Mean nearest-neighbour distance of Nb5CN4 (R-3m) tuned by pressure

Calculations with PET-MAD-S 1.6 in UPET were used to find the pressure that brought the mean nearest-neighbour distance of Nb5CN4 (R-3m) to 2.1982 Å, within 0.0020 Å. Runs were possible only at 0, 5, 10 and 20 GPa.

A first calculation at 5 GPa gave 2.1852 Å.

The value so far was too low. Since pressure usually brings the atoms closer together, the next run used 0 GPa, on the side this pointed to, and gave 2.1976 Å. The search ended here, since the result was inside the tolerance. Total: two runs.